**Search over share of Si replaced by Sn for a chosen formation energy of Si3GeO8 (Pmmm)**

This section looks for the share of Si replaced by Sn that gives Si3GeO8 (Pmmm) a formation energy of −2.3699 eV/atom, within 0.0400 eV/atom. All runs use SevenNet-0 in SevenNet 0.13.0. Calculations are available only at 0, 33.3, 66.7 and 100 %.

The starting point is 100 %. There the value is −1.6396 eV/atom. The first run used an extreme setting. Its value was too high. Only settings on one side remain. The next run uses 33.3 %. It gives −2.0022 eV/atom. Further in the same direction lies 0 %. The run there gives −2.3665 eV/atom. The target of −2.3699 eV/atom is reached within the tolerance. The search ends after three runs.

Below, each run appears as one row. The rows follow the order in which the runs were made.

| share replaced (%) | formation energy (eV/atom) |
|---|---|
| 100 | −1.6396 |
| 33.3 | −2.0022 |
| 0 | −2.3665 |